Log: band gap of AgCSN (R3m) as a function of share of S replaced by Te

I want to find the share of S replaced by Te at which the band gap of AgCSN (R3m) reaches 2.495 eV, within 0.030 eV, using MVS calculations in VASP. The crystal structures had been relaxed with HSE06 before these calculations. I can only run the calculations at 0, 33.3, 66.7 and 100 %.

I started at 33.3 % and got 3.006 eV.

Above target. One run is not enough to choose a direction, so next is 100 %, giving 2.513 eV.

Good enough: the result is within tolerance, and I made two runs in total.